Al2GaInO6 (R3): minimum direct gap as controlled by biaxial strain in the (0001) plane

The aim is to find the biaxial strain in the (0001) plane at which Al2GaInO6 (R3) has a minimum direct gap of 2.820 eV (tolerance 0.008 eV). Calculations were run with PBE+D3(BJ) in CP2K 2026.2. Before these calculations, all geometries had been optimised using PBE. The available settings are limited to -0.5, 0, +0.5 and +1 %.

The first run, at +1 %, gives 2.765 eV. An undershoot at the very first run, which used the outermost setting, leaves a single direction open. Moving one step in that direction, to +0.5 %, gives 2.821 eV. This meets the target within the tolerance, and the search finished after two runs. By interpolation, the value of exactly 2.820 eV corresponds to roughly +0.509 %.